Finding the pressure at which CoSi2 (fluorite) reaches a given maximum zone-centre phonon frequency without LO shift

The maximum zone-centre phonon frequency without LO shift of CoSi2 (fluorite) depends on the pressure. We seek the setting that gives 366.68 cm⁻¹, within 1.00 cm⁻¹, using calculations with PET-OMat-S in UPET 0.3.1. Calculations are available only at the following settings: 0, 3, 6 and 12 GPa.

A first calculation at 0 GPa gives a value of 341.92 cm⁻¹.

The first run was placed at one end of the range of settings, and its result came out too low. Only settings on one side are left to try, so the search moves to 6 GPa, which gives 356.59 cm⁻¹.

Drawing a straight line through the two most recent points, we expect the target at roughly 10.1 GPa. The closest setting we can use is 12 GPa. It gives 367.34 cm⁻¹.

This agrees with the target within the tolerance, and the search concludes.